# Screening crystals of space group Cmmm for a target volume per atom

The search looks among 11 crystals of space group Cmmm for one with a volume per atom of 11.2 Å³, to within 0.4 Å³. Candidates are calculated one after the other with r2SCAN in VASP 6.6.1.

The table below gives the mean atomic mass of every candidate, which is known in advance.

\begin{tabular}{lr}
\hline
candidate & mean atomic mass (u) \\
\hline
TiTaO4 & 49 \\
ScAlGa2N4 & 33 \\
Mg5ZnSe6 & 55 \\
In4TeSeO4 & 73 \\
NbAl & 60 \\
MgAl3 & 26 \\
Sc2GaInN4 & 41 \\
CoNi2RuSi8 & 42 \\
HfTiS4 & 59 \\
TaNbAl10Pt4 & 83 \\
Ag2PbPBr & 107 \\
\hline
\end{tabular}

For crystals of space group Cmmm, earlier results suggest that the volume per atom is mostly larger where the mean atomic mass is higher. The choice of candidates follows this trend. Starting with ScAlGa2N4, the volume per atom comes out at 9.6 Å³. To bring the value up, a crystal with a higher mean atomic mass is chosen: Sc2GaInN4, at 41 u. It gives 11.3 Å³. With this result the target is met, and the search among the crystals is complete.